**Determination of the share of In replaced by Al at which InAs (zinc blende) attains a target maximum zone-centre vibration frequency**

It was to be determined at which share of In replaced by Al the maximum zone-centre vibration frequency of InAs (zinc blende) comes to 354.26 cm⁻¹ within 3.00 cm⁻¹. Calculations were performed with VASP 6.6.1 at the PBEsol+D3(BJ) level. Runs are available at 25, 50, 75 and 100 % only.

A first calculation was made at 75 %, yielding 371.44 cm⁻¹. With the value above the target and only one run available, a second point was required. At 50 %, 355.08 cm⁻¹ was obtained. The target of 354.26 cm⁻¹ is thus met within the tolerance, and the search is ended after two runs.